Which of 11 crystals with the Heusler structure that contain tin has a lattice parameter a of 5.90 Å, within 0.02 Å? To find out, the lattice parameter a is calculated with LDA in SIESTA 5.4.2, one candidate at a time. What is known in advance is the mean atomic mass of each candidate, given in the following table.

```
candidate  mean atomic mass (u)
LiPt2Sn                   129.0
LiPd2Sn                    84.6
Mn2WSn                    103.1
NiAg2Sn                    98.3
NiCu2Sn                    76.1
NiAu2Sn                   142.8
MnNi2Sn                    72.8
Co2NiSn                    73.8
Cu2PdSn                    88.1
LiIr2Sn                   127.5
FeIr2Sn                   139.7
```

Within crystals with the Heusler structure that contain tin, earlier results link a higher mean atomic mass to a larger lattice parameter a in most cases. That link steers the choice.

First up is Mn2WSn, which gives 5.99 Å. The result lies above the target. We move to a crystal with a lower mean atomic mass, LiPd2Sn (84.6 u), and get 6.21 Å. Contrary to the rule of thumb, LiPd2Sn lands further from the target, a sign that mean atomic mass alone does not decide the outcome. We go on. Since the result is too high, the search turns to MnNi2Sn, whose mean atomic mass is lower at 72.8 u. Its result is 5.89 Å. This is the crystal the search was looking for, found after three runs.